## A search over the biaxial strain in the (001) plane for the volume per atom of FeCu2SnSe4 (I-42m)

Using SevenNet-l3i5 as run in SevenNet 0.13.0, calculations are performed for FeCu2SnSe4 (I-42m) at several values of the biaxial strain in the (001) plane until its volume per atom lies within 0.01 Å³ of 23.57 Å³. For this question, the available settings are 0, +0.5, +1 and +1.5 %. Runs at any setting in between cannot be made.

At 0 %, the first run gives a value of 23.50 Å³. Stretching a crystal usually gives it more volume, as is known from physics. With the current value too low, this fixes the side on which the next setting lies, and +1 % was therefore run. Its result was 23.63 Å³. A linear estimate from the last two points puts the target at roughly +0.54 %. The next run is therefore made at +0.5 %, the nearest available setting, and gives 23.56 Å³. This is within the tolerance, and the search ends here after three runs.